The target is a density of 4.73 g/cm³ for Zr3Si3N8 (R3), to within 0.02 g/cm³. The setting varied is biaxial strain in the (0001) plane, and each run uses MACE-MPA-0 in MACE. Of all possible settings, only -4.5, -3, -1.5 and 0 % are covered by calculations.

The search begins at -4.5 %, with a result of 4.95 g/cm³. Given that stretching a crystal usually lowers its density, and that the present result is too high, the search continues with -3 %. The value there is 4.87 g/cm³.

A straight line through the last two runs reaches the target at about -0.4 %. The nearest available setting is 0 %, which gives 4.68 g/cm³. The target now lies between the results at -3 % and 0 %, so the next run is at -1.5 %, between them. It gives 4.77 g/cm³. Between -1.5 % and 0 %, which are neighbours among the available settings, the result passes through 4.73 g/cm³, yet neither run lands within the tolerance. The search ends with -1.5 % as the closest, at 4.77 g/cm³. Interpolating linearly gives about -0.8 %.